Among 11 point defects in crystals that contain magnesium, one with a maximum gap near the Fermi level of 4.1 eV, within 0.2 eV, is wanted. Calculations with HSE06 in VASP 6.6.1 treat one candidate at a time.

For each candidate, the change in volume per atom is already known from previous calculations. The table below shows these values.

| candidate | crystal structure | defect | change in volume (%) |
|---|---|---|---|
| MgSiP2 | I-42d | Sb-doped, cell of 64 atoms | 1.15 |
| MgO | rock salt | Ga-doped, cell of 32 atoms | 2.09 |
| Mg8SiGe3 | Pm-3m | P-doped, cell of 24 atoms | -1.39 |
| MgHgTe2 | I-42d | As-doped, cell of 40 atoms | -1.13 |
| Mg2Si2AsP3 | C2 | Te-doped, cell of 64 atoms | 0.58 |
| MgCu2GeTe4 | I-42m | 12.5% As | -3.33 |
| MgZnO2 | I-42d | 25% Li, +0.75% biaxial strain in the (001) plane | -0.82 |
| MgTe | wurtzite | Sn-doped, cell of 48 atoms | 1.26 |
| MgAl2O4 | Cmcm | 6.25% S | 7.68 |
| Mg2AlAgTe4 | I-42m | S-doped, cell of 40 atoms | -1.89 |
| MgGeO3 | R-3 | 16.7% S | 21.20 |

Earlier work on point defects in crystals that contain magnesium shows a common tendency. Those with the larger change in volume per atom mostly also have the larger maximum gap near the Fermi level. The next candidate is chosen with this in mind.

1. Starting with Sb-doped MgSiP2, we obtain 1.9 eV.
2. This is too low, so a crystal with a larger change in volume per atom comes next. It is MgAl2O4 with 6.25% S, with a change in volume per atom of 7.68 %, and it gives 5.5 eV.
3. The next candidate, Ga-doped MgO, has a smaller change in volume per atom of 2.09 %, since the last result was too high. It gives 4.1 eV.

The result falls within the tolerance around the target. This crystal is therefore the one looked for, found after three runs.